The aim is to identify, among 10 crystals that contain aluminium, a crystal whose minimum direct gap is 1.0 eV within 0.1 eV. Calculations with HSEsol in VASP 6.6.1 are performed on one candidate at a time. The atomic positions and cell shapes were taken from earlier relaxations carried out with rev-vdW-DF2.

Each candidate's mean atomic mass has been determined previously and is shown below.

```
candidate,structure,mean atomic mass (u)
AlB5N6,Pm,13.76
AlB2N3,R-3c,15.10
AlBN2,Pmmn,16.45
AlSiTe,R-3m,60.89
AlB5As6,Pm,44.21
AlB5P6,Pm,22.24
AlGe2SbS5,P3m1,50.48
AlSiS,R-3m,29.04
AlB3As2N2,Pmm2,29.66
AlSiSe,R-3m,44.68
```

For crystals that contain aluminium, the minimum direct gap has been found in most cases to decrease as the mean atomic mass increases, which informs the selection of the next candidate. The search begins with AlB5As6, for which the calculation gives 1.3 eV. As the result is too high, AlGe2SbS5 is chosen next, its mean atomic mass of 50.48 u being higher. It produces 1.0 eV. The result matches the target of 1.0 eV, so this crystal is the one sought, found after two runs.